In this example we search for a value of the biaxial strain in the (010) plane. At that value, the strain normal to the plane of Ta6NbC7 (Immm) should be 0.282 %, give or take 0.060 %. We use r2SCAN in the unnamed plane-wave code for every run. Keep in mind that only a few settings are available. They are -2, -1, +1 and +2 %.

Our starting point is −2 %. There the calculation gives 0.590 %. The current value is too high. Here the physics helps, since a crystal that is stretched in a plane usually gets thinner across it. The next setting is therefore +1 %. It gives −0.298 %.

The last two runs define a straight line. That line hits the target near −1.0 %. We run at −1 %, the nearest setting, and obtain 0.295 %. This value lies within the tolerance. The search ends after three runs.